Searching among crystals that contain beryllium for a crystal with a chosen effective electron mass

Calculations at the PBEsol level in Quantum ESPRESSO are used here to find, one by one, which of 10 crystals that contain beryllium has an effective electron mass of 0.323 mₑ, within 0.020 mₑ. From earlier calculations, minimum direct gap is already known for each candidate:

```
candidate         minimum direct gap (eV)
CaBe2N2 (P-3m1)                      2.86
MgBe3O4 (Pm)                         5.49
BeAg2GeS4 (I-4)                      1.34
ZnBeHgTe3 (P3m1)                     0.47
Be2SeS (P-4m2)                       2.53
BeSeO4 (I-4)                         4.64
MgBeCdS3 (P3m1)                      2.05
Zn6BeHgS8 (P3m1)                     1.19
Be2TeSe (P-4m2)                      1.68
BeO (P4_2/mnm)                       7.14
```

Earlier results for crystals that contain beryllium show that those with a larger minimum direct gap mostly have a larger effective electron mass. This guides the choice among the candidates.

The search begins with BeAg2GeS4, which gives 0.198 mₑ. The value lies below the target. A candidate with a larger minimum direct gap is needed. Be2SeS, at 2.53 eV, gives 0.327 mₑ. Here the result is within the tolerance around the target 0.323 mₑ, so this is the crystal sought.